**Finding the biaxial strain in the (001) plane that gives Ti2WGe6 (C222) a chosen density**

We want to find the biaxial strain in the (001) plane at which Ti2WGe6 (C222) has a density of 8.481 g/cm³, within 0.040 g/cm³. To find it, we use calculations with PBEsol, carried out in VASP 6.6.1. Calculations are available only at the following settings: -3, -1.5, 0, +1.5 and +3 %.

The first run, at 0 %, gives 8.681 g/cm³. The value so far is too high. Since stretching a crystal usually lowers its density, the next setting should lie on the side this indicates, so we try +1.5 %. It gives 8.467 g/cm³. The search therefore ends after two runs, since the result is within the tolerance.